In this exercise, we look for the biaxial strain in the (100) plane at which Ta3VO10 (Pm) has an in-plane stress of -3.40 GPa, to within 0.70 GPa. The calculations use PBEsol in VASP. Keep in mind that runs exist for -1.5, -0.75, +0.75 and +1.5 % only.

We start at +1.5 % and get 6.70 GPa. So far the value is too high. Since more stretching needs more tensile stress, the next run uses +0.75 %, which gives 3.47 GPa. A linear estimate based on the last two runs points to about -0.85 %. We take the nearest available setting, -0.75 %, which gives -3.36 GPa. That meets the target of -3.40 GPa within the tolerance, and the search ends.